Which share of Se replaced by Te gives Zn2Cd2SeS3 (P3m1) the wanted lattice parameter a

To find the share of Se replaced by Te that gives Zn2Cd2SeS3 (P3m1) a lattice parameter a of 4.130 Å within 0.004 Å, I ran MACE-MPA-0 calculations in MACE. The available settings for runs are 0, 33.3, 66.7 and 100 %, and no others.

Starting at 33.3 % gives 4.098 Å. The value lies below the target. To learn which way to go, a second run was made at 66.7 %, giving 4.128 Å. This meets the target of 4.130 Å within the tolerance, and the search stops after two runs.